### Tuning the share of Se replaced by S to reach a chosen band gap for SrSe (rock salt)

For SrSe (rock salt), the question was which share of Se replaced by S would bring the band gap to 2.75 eV, within 0.01 eV. Runs with r2SCAN in VASP were made to settle it. Runs could be carried out only at 0, 25, 50, 75 and 100 %, so the search was restricted to these settings.

The search started with a run at 25 %, which gave 2.71 eV. The value was too low. Since one run could not tell us the direction, we tried 0 % next and obtained 2.65 eV. The linear estimate from the last two runs was about 42 %. The closest setting available was 50 %, and it gave 2.76 eV. The result was close enough to 2.75 eV, within the tolerance, and the search stopped here.